We search for the pressure that brings the change in volume per atom of CdP2 (Pna2_1) to −2.936 %. The tolerance is 0.200 %. All runs use PBEsol in GPAW. The settings available for runs are 1, 2, 3 and 4 GPa, and no others.

A run at 1 GPa comes first. It gives −1.501 %. The first run at an extreme setting gave a value that was too high. This leaves settings on one side only. We therefore try 3 GPa. The result is −4.178 %. The last two runs, joined by a straight line, hit the target near 2.1 GPa. The closest available setting is 2 GPa, which gives −2.888 %. This is within the tolerance of the target, −2.936 %. The search ends here, after three runs.